Calculations with GLLB-SC in GPAW 26.7.0 are used to find which of 15 crystals of space group Immm reaches a band gap of 1.10 eV, within 0.20 eV. We go through the candidates one by one. The atomic positions and cell shapes had already been relaxed with PBE. The present calculations start from those structures. Each candidate comes with a known mean atomic mass, as listed here.

```
candidate	mean atomic mass (u)
Li2PdO2	30.46
Si3GeO8	23.74
Na4AgCl5	37.71
TaNbO5	50.55
Pb3Se2S	135.27
GeSn3O8	46.40
TiSi3O8	21.68
Mg2ZnO3	27.00
LiC	9.48
CsO	74.45
SiGe3O8	31.16
Sc2InN3	41.13
Pb3TeSe2	151.19
Y2TaNbO8	48.30
TiSn3O8	44.33
```

We can make use of earlier results for crystals of space group Immm. In those, the mean atomic mass and the band gap mostly move in opposite directions, so a higher mean atomic mass points to a smaller band gap.

The first candidate is LiC, which gives 5.87 eV. The value is above the target. We therefore choose Pb3TeSe2, which has a higher mean atomic mass of 151.19 u, and obtain 1.06 eV. This crystal meets the target of 1.10 eV. The search took two runs.